For LiInTl2Cl6 (P-3m1), the goal is a density of 5.28 g/cm³ within 0.06 g/cm³, and the pressure that gives it is sought through PBE calculations in VASP. The available settings were limited to 0, 2, 4 and 6 GPa.

Starting at 0 GPa, the calculation gives 4.28 g/cm³.

So far the result is too low, and because pressure raises the density, the search moves to 4 GPa. There the calculation gives 5.24 g/cm³. That result lies close enough to 5.28 g/cm³, so no further run is needed.